The question is this. At which biaxial strain in the (001) plane does the volume per atom of Zn3CdSe4 (P-43m) reach 23.62 Å³, within 0.02 Å³? Calculations with PBEsol in VASP will answer it. Calculations are available only at the following settings: -0.8, 0, +0.8 and +1.6 %.

At +0.8 %, the starting point, the value is 23.90 Å³.

The current value is too high. We recall that stretching a crystal usually gives it more volume. This points to -0.8 % as the next setting, and the calculation gives 23.63 Å³.

This is within the tolerance. No further run is needed.